**Screening crystals that contain zirconium by bulk modulus**

One at a time, 12 crystals that contain zirconium are calculated with PET-OMAD-S in UPET 0.3.1 until one shows a bulk modulus of 153.5 GPa, within 4.0 GPa. Listed below is the mean nearest-neighbour distance of each candidate, taken from earlier calculations.

```
candidate	mean nearest-neighbour distance (Å)
ZrHfN (Pmn2_1)	2.224
Zr2Nb2VN5 (R3m)	2.172
ZrHf2Ti2N5 (C2/m)	2.165
ZrSiGe4N8 (R3m)	1.931
Zr5SiN8 (F-43m)	2.008
ZrVSi2 (Pmc2_1)	2.490
ZrMoSiGe (P4/mmm)	2.667
Zr3CN2 (C2/m)	2.283
ZrMoSi2Ge2 (Amm2)	2.719
ZrZnCu2Se4 (I-4)	2.420
ZrHf4C5 (R-3m)	2.307
ZrHfCN (I-4m2)	2.277
```

Earlier results for crystals that contain zirconium show that those with a larger mean nearest-neighbour distance mostly have a lower bulk modulus, which guides the choice among these candidates.

The search starts with ZrHfCN, which gives 236.4 GPa.

With the result above the target, ZrMoSiGe is chosen for its larger mean nearest-neighbour distance of 2.667 Å. It gives 152.6 GPa.

Since this is within the tolerance of the target value, this crystal is the one that was looked for, found after two runs.